This entry searches 11 crystals that contain iridium for one with a mean nearest-neighbour distance of 2.639 Å, within 0.020 Å. Candidates are calculated one by one with PET-MAD-S 1.6 in UPET.

The table lists the mean atomic mass of all candidates, known beforehand.

\begin{tabular}{lrr}
\hline
candidate & structure & mean atomic mass (u) \\
\hline
Ir3Mo & Cu3Au type & 168.15 \\
ZnCuPd2Ir4B4 & P1 & 96.16 \\
PtIrW2 & Pmm2 & 188.75 \\
Al2PtIr & R-3m & 110.32 \\
Al9Ir2 & P2\_1/c & 57.03 \\
CuIr & WC type & 127.88 \\
Al7Ir & Cmmm & 47.64 \\
ScIr3 & Cu3Au type & 155.40 \\
Al3Ir & Cu3Au type & 68.29 \\
IrWO4 & Cmmm & 73.34 \\
Al2Ir & P4/mmm & 82.06 \\
\hline
\end{tabular}

The choice follows a trend seen in earlier results for crystals that contain iridium. There, a higher mean atomic mass mostly means a larger mean nearest-neighbour distance.

First candidate: Ir3Mo, with 2.739 Å. This is too high. The next candidate is ScIr3, whose mean atomic mass is lower, at 155.40 u. It gives 2.775 Å. The rule of thumb fails for ScIr3. Its result lies further from the target. Other things than the mean atomic mass matter too. Search continues. Since the value lies above the target, CuIr follows, with its lower mean atomic mass of 127.88 u. It yields 2.631 Å. This is the one that was looked for, with the target of 2.639 Å met.